The task here is to find the thickness of a film with (10-10) faces that brings the surface energy of VAlC2 (P6_3mc) to 1.715 J/m², with a tolerance of 0.002 J/m². The answer comes from calculations with MACE-MPA-0 using MACE 0.3.16. Calculations are available only at the following settings: 5.7, 8.6, 11.4 and 14.3 Å.

Our starting point is 8.6 Å, which gives 1.678 J/m².

Too low, then. One result alone does not show the direction, so the next run is at 14.3 Å. The result is 1.716 J/m². This lies close enough to the target, and we stop here.